This section searches 11 crystals of space group I-4m2 for a band gap of 2.57 eV, within 0.10 eV. Calculations are done individually with GPAW 26.7.0, using r2SCAN. The input structures were relaxed with PBE prior to this work. The mean atomic mass of each candidate is already known and is listed below.

```
candidate   mean atomic mass (u)
GePb3C2                    119.7
Al2GaAs3                    58.1
CaFeCoAs2                   60.9
Al2GaSbAs2                  65.9
YNbO4                       41.0
CaFeCoBi2                  114.6
YNbSi2O8                    30.5
TiSnS4                      49.1
LaNbSi2O8                   34.7
ZrHfO4                      55.6
ScNbSi2O8                   26.8
```

The selection uses a trend from earlier results for crystals of space group I-4m2: where the mean atomic mass is higher, the band gap is mostly smaller.

Starting with Al2GaSbAs2, the result is 1.22 eV. Too low. Moving to a lower mean atomic mass, the next run is YNbO4 (mean atomic mass 41.0 u), with a result of 2.26 eV. The linear estimate is a mean atomic mass of about 33.6 u. Among the candidates not yet calculated, LaNbSi2O8 is closest with 34.7 u. It gives 2.62 eV. The result matches the target, which identifies this crystal as the one sought and ends the search.